## GeBr4 (P2_1/c): adjusting the pressure to reach a given density

Using VASP and r2SCAN+D3(BJ), we look for the pressure at which the calculated density of GeBr4 (P2_1/c) equals 4.46 g/cm³, allowing a deviation of 0.04 g/cm³. For this task, the runs have been set up at 0, 1, 2 and 3 GPa and at no other settings.

The first calculation, at 0 GPa, yields 3.81 g/cm³. Since the value is too low and pressure raises the density, there is no need to test settings on the other side. The next run, at 2 GPa, produces 4.45 g/cm³. The result is within the accepted tolerance, so we can stop.